# Finding the biaxial strain in the (0001) plane that gives ScInO3 (P6_3/mmc) a chosen minimum direct gap

For ScInO3 (P6_3/mmc), the minimum direct gap is to be brought to 3.14 eV within 0.01 eV by choosing the biaxial strain in the (0001) plane. Runs use r2SCAN in VASP. Geometries come from an earlier relaxation with PBEsol. Calculations are limited to -1, -0.5, 0, +0.5 and +1 %.

The first run, at 0 %, gives 3.00 eV. The value is below the target. With only one run the direction is unclear, so +0.5 % is tried next, giving 2.93 eV. Drawing a straight line through the last two results puts the target near -1.00 %. At -1 %, the nearest available, the value is 3.14 eV. This is close enough, and the search ends.